It is to be found which of 12 crystals that contain vanadium reaches a formation energy of -3.17 eV/atom to within 0.06 eV/atom. For this, mBEEF calculations in VASP are run on one candidate at a time.

For each candidate, the mean nearest-neighbour distance has been determined in earlier calculations. These values are collected in the table below.

| candidate | structure | mean nearest-neighbour distance (Å) |
|---|---|---|
| NbVMo2 | F-43m | 2.708 |
| VNi4Mo | Pmmm | 2.494 |
| VCr | CsCl type | 2.488 |
| VMo | CsCl type | 2.639 |
| ZrHf2VN4 | P3m1 | 2.196 |
| VIrO4 | Cmmm | 1.943 |
| VNi4Mo | Pmmn | 2.499 |
| Zr2VC3 | P-3m1 | 2.237 |
| HfVO4 | P-42_1m | 1.942 |
| NbVMo2 | P4/mmm | 2.707 |
| VMo3 | Immm | 2.677 |
| Ta2VC3 | P-3m1 | 2.160 |

Among crystals that contain vanadium, a larger mean nearest-neighbour distance has mostly been found together with a higher formation energy in earlier results. The choice of the next candidate is guided by this.

A first calculation was made for VMo3, giving -0.12 eV/atom. The last result lies above the target, which points to a crystal with a smaller mean nearest-neighbour distance. HfVO4, at 1.942 Å, produces -3.17 eV/atom. The result matches the target, -3.17 eV/atom, and this crystal is accepted. The search is completed after two runs.